We want to find, among 13 crystals of space group Cm that contain arsenic, a crystal whose minimum optical phonon frequency is 65.7 cm⁻¹, allowing 1.0 cm⁻¹. The minimum optical phonon frequency is calculated for one candidate after another with SevenNet-l3i5 in SevenNet. The following table lists the volume per atom for each candidate, taken from earlier calculations.

```
candidate      volume per atom (Å³)
AlGa4Sb2As3                  26.021
GaIn2As2P                    26.552
Al2GaAsP2                    21.624
AlGa6As5P2                   22.788
Al3GaIn2As3N3                18.585
AlGa5AsN5                    13.121
In7SbAs2P4                   28.646
Al2In3As3P2                  25.910
In5As4N                      26.102
Al4As3P                      22.730
Al2In4As3N3                  19.813
AlIn4As4N                    24.423
TaReAs3                      17.999
```

We are guided by earlier results for crystals of space group Cm that contain arsenic, in which those with a larger volume per atom mostly show a lower minimum optical phonon frequency. Our first choice is AlGa5AsN5. The result is 74.9 cm⁻¹. Too high. The next candidate, TaReAs3, has a larger volume per atom of 17.999 Å³ and gives 66.3 cm⁻¹. This crystal satisfies the requirement, and we can stop after two runs.